I am looking for a crystal among 12 point defects in crystals that contain silver whose maximum gap near the Fermi level is 1.44 eV, give or take 0.06 eV. Each candidate is calculated separately with HSE06 in the unnamed plane-wave code. Earlier calculations give the distance to the site's neighbours for each candidate, as follows.

\begin{tabular}{lrrr}
\hline
candidate & crystal structure & defect & mean distance to neighbours (Å) \\
\hline
CuAgHgGeTe4 & I-4 & In-doped, cell of 32 atoms & 2.78 \\
AlAgTe2 & I-42d & Cd-doped, cell of 32 atoms & 2.81 \\
Ag2HgGeTe3S & Cm & Se-doped, cell of 32 atoms & 2.55 \\
InCdAgSe3 & Cm & Na-doped, cell of 36 atoms & 2.78 \\
ZnAg2SnS4 & I-42m & Ge-doped, cell of 32 atoms & 2.25 \\
CdAg2SiS4 & Pmn2\_1 & Ge-doped, cell of 32 atoms & 2.22 \\
Ag2GeS3 & Cmc2\_1 & Sn-doped, cell of 36 atoms & 2.41 \\
CdCuAgSiSe4 & I-4 & Zn-doped, cell of 32 atoms & 2.56 \\
Ag2HgSiTe2Se2 & C2 & Al-doped, cell of 32 atoms & 2.60 \\
Ag2HgSnSe2S2 & C2 & 12.5\% Au & 2.73 \\
CuAgHgSiSe4 & I-4 & Bi-doped, cell of 32 atoms & 2.85 \\
In5AgSe4S4 & P-42m & Al-doped, cell of 28 atoms & 2.36 \\
\hline
\end{tabular}

Earlier results for point defects in crystals that contain silver show that those with a larger distance to the site's neighbours mostly have a smaller maximum gap near the Fermi level. This relation guides the choice among the candidates. The first candidate is Al-doped In5AgSe4S4, with a maximum gap near the Fermi level of 1.22 eV. Since the result is below the target, I picked a crystal with a smaller distance to the site's neighbours: Ge-doped ZnAg2SnS4, at 2.25 Å. It gives 1.48 eV. This crystal meets the criterion, so I stopped after two runs.